The question addressed was which of 12 crystals of space group R3m that contain arsenic would have a mean nearest-neighbour distance of 2.487 Å with a tolerance of 0.020 Å. Calculations with PBE+D3 in CP2K were performed on one candidate at a time.

The mean atomic mass of each candidate was already known and is listed in the following table.

```
candidate,mean atomic mass (u)
CdSnAsP,84
Al2Ga3Sb3As2,78
Ga2SbAs,84
AlIn3SbAs3,90
Al5Ga2As5P2,51
GaBAs2,58
AlInSbAs,85
AlGa6Sb3As4,79
Al3GaAs2N2,41
Al2In3SbAs4,82
AlBAs2,47
Al4As3P,45
```

Earlier results for crystals of space group R3m that contain arsenic showed that those with a higher mean atomic mass mostly had a larger mean nearest-neighbour distance, and this guided the choice of candidates.

1. The first calculation, for GaBAs2, yielded 2.189 Å.
2. The value lay below the target, so the search moved to a higher mean atomic mass. For AlInSbAs, with 85 u, the calculation gave 2.633 Å.
3. A straight line through the last two results put the target at a mean atomic mass of about 76 u. Of the candidates left, Al2Ga3Sb3As2 came nearest, at 78 u, and it gave 2.566 Å.

After three runs, the search was closed without a result. The rule that guided it, applied to the values already obtained, called for a mean atomic mass between 58 u and 78 u. No candidate that remained untried fell within these bounds, and the nearest value found was 2.566 Å, for Al2Ga3Sb3As2.